## Memo: which of the crystals of space group P4/mmm meets the wanted volume per atom

The question is which of 14 crystals of space group P4/mmm has a volume per atom of 30.1 Å³, within 0.8 Å³. I calculate the volume per atom with MACE-MPA-0 in MACE 0.3.16, one candidate at a time. For each candidate I already have the mean atomic mass:

\begin{tabular}{lr}
\hline
candidate & mean atomic mass (u) \\
\hline
Zr3HfO8 & 48.35 \\
NbBrO2 & 51.20 \\
Fe3Co4Ni5 & 58.06 \\
Ti5Ni3 & 51.93 \\
VCrCN & 32.24 \\
FePd & 81.13 \\
NbAlC2 & 35.98 \\
GePb3Te2S2 & 126.69 \\
Ca6P2TeC & 44.20 \\
Sr2TaBiO6 & 66.12 \\
CaHfAl2O6 & 36.85 \\
KGdIr2S6 & 77.31 \\
HfTiSn2O6 & 55.98 \\
KTi2BiO6 & 43.98 \\
\hline
\end{tabular}

Among crystals of space group P4/mmm, a higher mean atomic mass has mostly gone with a larger volume per atom in earlier results, so I chose the next candidate on that basis.

For Zr3HfO8, the first candidate, I get 11.3 Å³. Below the target, so next comes GePb3Te2S2, whose mean atomic mass is higher at 126.69 u. It gives 29.9 Å³. The result meets the target value 30.1 Å³, so this is the crystal I was looking for.